## The minimum direct gap of crystals of four elements: a screening

This search goes through 10 crystals of four elements to find a minimum direct gap of 5.171 eV, within 0.100 eV. We calculate the minimum direct gap with r2SCAN0 in VASP for one crystal at a time. The crystal structures come from an earlier relaxation with LDA. The following table shows the mean atomic mass, known in advance for every candidate.

```
candidate          mean atomic mass (u)
TiSnPb2O6 (P4mm)                     68
Ba2ZrTiO6 (Fm-3m)                    51
Mg2HfGeO6 (R3)                       40
HfTiPb2O6 (P4mm)                     74
LiLa4AuO8 (Cmmm)                     63
Li2TaNbO6 (C2/m)                     38
Mg2ZrGeO6 (R3)                       31
HfTiPb2O6 (Pmm2)                     74
Sr2ZrTiO6 (Fm-3m)                    41
ZrTiPb2O6 (I4mm)                     65
```

Among crystals of four elements, a higher mean atomic mass mostly goes with a smaller minimum direct gap, as earlier results show. The search uses this to choose its candidates.

For Ba2ZrTiO6, the first candidate, the calculated minimum direct gap is 5.064 eV. The result lies below the target. We therefore turn to Sr2ZrTiO6, whose mean atomic mass of 41 u is lower, and obtain 5.164 eV. That matches the target of 5.171 eV, and the search stops after two runs.